# Tuning the band gap of Mo2TeSe3 (P3m1) through the strain along [11-20] under uniaxial stress

Using TASK in GPAW 26.7.0, we search for the strain along [11-20] under uniaxial stress at which the band gap of Mo2TeSe3 (P3m1) equals 0.811 eV to within 0.004 eV. Before these calculations were made, the crystal structures had been relaxed with a different method, PBE+D3(BJ). The only settings at which we can run the calculation are -1, -0.5, 0, +0.5 and +1 %.

The search opens with a run at 0 %, which gives 0.851 eV. Since the result is too high and one point does not reveal the direction, we try +1 % next and obtain 0.774 eV.

Fitting a straight line to the last two points, we expect the target at about +0.52 %, so the next run is at +0.5 %, the nearest available setting. It yields 0.812 eV. The target is met at +0.5 % with 0.812 eV, and the search has taken three runs.